**Selection of crystals that contain silicon by minimum direct gap**

Which of 11 crystals that contain silicon has a minimum direct gap of 3.51 eV, within 0.10 eV? The minimum direct gap is calculated for one candidate at a time with rSCAN in VASP 6.6.1. All structures are those obtained by prior relaxation with PBE. Known values of mean atomic mass for the candidates are as follows.

| candidate | structure | mean atomic mass (u) |
|---|---|---|
| BaSi2 | P4_332 | 64 |
| TiSiO4 | P6_3mc | 23 |
| SiGe | zinc blende | 50 |
| SiPbC2 | P3m1 | 65 |
| Y2Si3N4O3 | P-42_1m | 31 |
| ZnSiN2 | Pna2_1 | 30 |
| HfSiC2 | P3m1 | 58 |
| SiGeO4 | C2 | 27 |
| HfSi2PbO8 | I-4m2 | 47 |
| SiC | P6_3mc | 20 |
| ZrSiC2 | P3m1 | 36 |

Among crystals that contain silicon, a higher mean atomic mass has mostly gone with a smaller minimum direct gap in earlier results. The choice of candidates follows this rule. The first calculation, of ZnSiN2 (Pna2_1), yields 3.97 eV. The value is too high. ZrSiC2 is calculated next, because its mean atomic mass of 36 u is higher. The result is 1.45 eV. The last two results, joined by a straight line, point to a mean atomic mass near 31 u. Among those left, Y2Si3N4O3 at 31 u is closest, and it gives 3.91 eV. The results so far and the search rule place the sought crystal at a mean atomic mass between 31 u and 36 u, but none of the remaining candidates falls in this range. The closest result, 3.91 eV, was obtained for Y2Si3N4O3.